# The electron affinity of ZnSe (wurtzite) as a function of thickness of a film with (10-10) faces

The question here concerns ZnSe (wurtzite): for what thickness of a film with (10-10) faces is its electron affinity equal to 3.94 eV, within 0.03 eV? I address it with PBEsol, as implemented in GPAW. Calculations are available only at the following settings: 3.4, 6.9, 10.3 and 13.8 Å.

A first calculation at 3.4 Å yields 3.43 eV. I began at one end of the range of settings, and the result there was too low. All remaining candidates lie on the opposite side, so the second run uses 6.9 Å. It gives 3.83 eV.

That step was in the right direction but too short. The next run, further on at 10.3 Å, gives 3.95 eV. That is close enough to 3.94 eV, and the search is complete.